Which biaxial strain in the (001) plane brings the lattice thermal conductivity at 300 K of Li2O (antifluorite) to 24.0 W/(m K), within 0.5 W/(m K), can be answered with PET-OMAD-S calculations in UPET 0.3.1, and that is what was done here. Only -2, -1, 0, +1 and +2 % are available as settings for the runs.

The first run, at 0 %, gives 17.9 W/(m K). The value is below the target. With only one run there is no way to know which direction helps, so a second calculation at -2 % follows and yields 24.0 W/(m K). That is within the tolerance of the target, so the search stops here.